## Determination of the strain along [001] under uniaxial stress that yields a prescribed transverse strain in NaZnP (P4/nmm)

Calculations with PET-OMAD-S in UPET are used to find the strain along [001] under uniaxial stress for which NaZnP (P4/nmm) attains a transverse strain of 0.439 %, to within 0.080 %. The settings considered here are restricted to -3, -1.5, +1.5 and +3 %.

A first calculation at −1.5 % gives 0.290 %. It is known that a crystal that is stretched in one direction usually shrinks across it. With the current value too low, the calculation was therefore repeated at −3 %, which yielded 0.671 %. The search therefore ends without a suitable setting. Although 0.439 % is bracketed by the results for −3 % and −1.5 %, neither is close enough. −1.5 % comes nearest, giving 0.290 %. By linear interpolation, the target would be reached at about −2.1 %.